The aim of this numerical experiment is to find the pressure at which the volume per atom of LiCuCl2 (R-3m) reaches 14.3 Å³, within 0.1 Å³, using PBE calculations in the unnamed plane-wave code. Only the settings 0, 3, 6, 9 and 12 GPa are admissible in the runs, which means that the search proceeds over these values alone.

We begin at 0 GPa, where the calculation yields 17.1 Å³. As the current result is too high and pressure lowers the volume per atom, the search continues on the side this indicates, with 6 GPa. That run gives 15.3 Å³. The linear estimate from the last two runs places the target at roughly 9.3 GPa, so the next run is made at 9 GPa, the nearest setting available. It gives 14.7 Å³. Fitting a straight line to the last two results suggests a setting of about 11.0 GPa. The run at 12 GPa, which is closest to this estimate, gives 14.2 Å³. The target of 14.3 Å³ is thus met within the tolerance, which concludes the search.